**Screening of crystals that contain scandium for a chosen basal-plane lattice thermal conductivity at 300 K**

Among 9 crystals that contain scandium, I searched for one whose basal-plane lattice thermal conductivity at 300 K is 10.00 W/(m K) to within 0.30 W/(m K). Each candidate was calculated separately with PET-OMAD-S+D3(BJ) in UPET. The table below gives the Debye temperature of each candidate, taken from earlier calculations.

```
candidate,elastic Debye temperature (K)
Sc2Al3InN6 (P-3m1),839
Sc2Ga3InN6 (P-3m1),625
Sc2AlIn2N5 (R3m),645
ScAl2GaN4 (R3m),901
ScInN2 (I4_1/amd),610
Y3Sc2InN6 (P-3m1),626
Y2ScGaN4 (R3m),557
YSc2In2N5 (R3m),593
Sc2GaIn2N5 (R3m),573
```

Among crystals that contain scandium, earlier results indicate that a higher Debye temperature usually comes with a higher basal-plane lattice thermal conductivity at 300 K. This tells me which candidate to try.

Starting candidate: Y2ScGaN4, result 7.25 W/(m K). Since the value falls short of the target, I took Sc2AlIn2N5, whose Debye temperature is higher at 645 K. The result was 9.97 W/(m K). This is the crystal the search was meant to find, and no further candidates need checking.